### Search over pressure for a target Fermi velocity in Sb (Pm-3m)

The question addressed here is what pressure gives Sb (Pm-3m) a Fermi velocity of 16.98 ×10⁵ m/s, within 0.03 ×10⁵ m/s. It is answered by a sequence of r2SCAN calculations in VASP. Calculations are available only at the following settings: 0, 2, 4, 6 and 8 GPa.

The initial setting is 0 GPa, and the corresponding result is 16.62 ×10⁵ m/s. At the extreme setting used first, the value was too low. This leaves only the settings on one side to be tried. The run at 2 GPa gives 16.81 ×10⁵ m/s.

The straight line defined by the last two runs meets the target at approximately 3.8 GPa. The next run is therefore made at 4 GPa, the nearest available setting, giving 16.96 ×10⁵ m/s. With this result inside the tolerance, the search is complete after three runs.